Finding the biaxial strain in the (001) plane at which ScGa2InO6 (Cm) reaches a target minimum direct gap

Target: a minimum direct gap of 1.796 eV for ScGa2InO6 (Cm), within 0.020 eV. Setting to vary: biaxial strain in the (001) plane. Each value is calculated with PBE in VASP 6.6.1. Runs are possible only at -1, 0, +1 and +2 %.

At 0 %, the first run gives 1.900 eV.

Too high. With one point the direction is unclear. A second run at +2 % gives 1.655 eV.

Draw a straight line through the last two points. It hits the target near +0.8 %. The next run is at +1 % and gives 1.783 eV.

This is within the tolerance. The search ends after three runs.